### Finding the strain along [0001] under uniaxial stress that gives Ge3Sn (P6_3mc) the wanted transverse strain

Using VASP 6.6.1 with r2SCAN, I looked for the strain along [0001] under uniaxial stress at which the transverse strain of Ge3Sn (P6_3mc) came to -0.221 %, allowing a deviation of 0.050 %. Runs were possible at -3, -1.5, +1.5 and +3 % and at no other settings.

My first run was at -3 %. It gave 0.536 %. With the result too high, I used the fact that a crystal that is stretched in one direction usually shrinks across it to pick the side of the next step. -1.5 % gave 0.259 %.

The last two runs, joined by a straight line, pointed to about +1.1 %. The closest setting I could use was +1.5 %, and it gave -0.223 %. That matched the target of -0.221 % within the tolerance, so I stopped.